The aim is to find the strain along [100] under uniaxial stress at which RuB4 (Pnnm) has a uniaxial stress of 3.0 GPa, to within 0.6 GPa. Each run uses PBE in VASP. No setting other than -2.4, -1.2, +1.2 and +2.4 % is available for a run.

Run one is made at -1.2 % and gives -3.2 GPa. It is established that more stretching needs more tensile stress. With the value so far too low, the search continues at +2.4 %. The result is 5.7 GPa.

A straight line through the last two runs reaches the target at about +1.3 %. The nearest available setting is +1.2 %, which gives 2.9 GPa. The search ends here, after three runs. The result is within the tolerance.